### Biaxial strain in the (100) plane needed for a given volume per atom in TeO2 (P4_12_12)

At what biaxial strain in the (100) plane is the volume per atom of TeO2 (P4_12_12) equal to 14.31 Å³, within 0.04 Å³? PBEsol calculations in VASP give the answer. The available settings are -3, -1.5, 0, +1.5 and +3 %, and no others can be run.

At 0 % the result is 14.43 Å³. The value so far is too high. Since stretching a crystal usually gives it more volume, the next setting is -3 %. It gives 14.01 Å³.

A straight line through the two latest runs points to about -0.9 %. The run at -1.5 %, closest to it, gives 14.22 Å³. Neither neighbour is within the tolerance: -1.5 % and 0 % bracket 14.31 Å³ but both miss. Closest: -1.5 %, at 14.22 Å³. A straight line between the two gives roughly -0.9 %.